At which shear strain between [110] and [001] does the band gap of Mg4TiSnO8 (F-43m) come to 3.567 eV, within 0.010 eV? This was determined from r2SCAN calculations in VASP. Within this study, runs can be made at 0, +1.5, +3 and +4.5 % and at no other setting.

Starting from +3 %, we obtain 3.610 eV. Being too high, the result alone does not indicate the way to go, so we tried 0 % next and obtained 3.721 eV. From a straight line through the two most recent points, the target lies at roughly +4.2 %. At +4.5 %, the closest setting available, we obtain 3.543 eV. No setting reached the target of 3.567 eV. The neighbouring settings +3 % and +4.5 % bracket it, but neither result lies within the tolerance. The closest is +4.5 %, with 3.543 eV, and linear interpolation between the two results places the target at about +4.0 %.